# The electron affinity of films with (11-20) faces: locating a crystal with a wanted value

Among 10 films with (11-20) faces, the one with an electron affinity of 3.5 eV is to be found, to within 0.1 eV. The candidates are calculated one at a time in VASP 6.6.1 with HSEsol. A different method, PBEsol, had been used to relax the crystal structures before these calculations were made. From earlier calculations, the band gap is already available for every candidate. These values are shown below.

<table>
<tr><th>candidate</th><th>crystal structure</th><th>film</th><th>band gap (eV)</th></tr>
<tr><td>Al2AsP(11-20)</td><td>R3m</td><td>15.8 Å</td><td>1.7</td></tr>
<tr><td>AlBSbAs(11-20)</td><td>R3m</td><td>3.8 Å</td><td>1.9</td></tr>
<tr><td>AlInSbAs(11-20)</td><td>R3m</td><td>6.5 Å</td><td>0.7</td></tr>
<tr><td>Al2CS(11-20)</td><td>R3m</td><td>6.9 Å</td><td>1.9</td></tr>
<tr><td>Al2CO(11-20)</td><td>P-6m2</td><td>5.2 Å</td><td>2.7</td></tr>
<tr><td>AlGaInAs3(11-20)</td><td>P3m1</td><td>4.1 Å</td><td>2.3</td></tr>
<tr><td>Na2HCl(11-20)</td><td>–</td><td>7 Å, Cl at the surface</td><td>4.2</td></tr>
<tr><td>In4AsP3(11-20)</td><td>–</td><td>10 Å, As at the surface</td><td>1.5</td></tr>
<tr><td>CdO(11-20)</td><td>wurtzite</td><td>7.2 Å</td><td>1.9</td></tr>
<tr><td>Cd3Ge5Pb2N10(11-20)</td><td>–</td><td>8 Å, Pb at the surface</td><td>1.4</td></tr>
</table>

For films with (11-20) faces, the band gap and the electron affinity have mostly moved in opposite directions in earlier results: a larger band gap went with a smaller electron affinity. The next candidate is chosen on this basis.

The calculation is first made for Al2AsP(11-20), giving 4.3 eV. The result lies above the target. For this reason AlGaInAs3(11-20) is taken next, as its band gap is larger (2.3 eV). A value of 3.5 eV is obtained. Since the result is close enough to the target, 3.5 eV, this crystal is taken as the answer.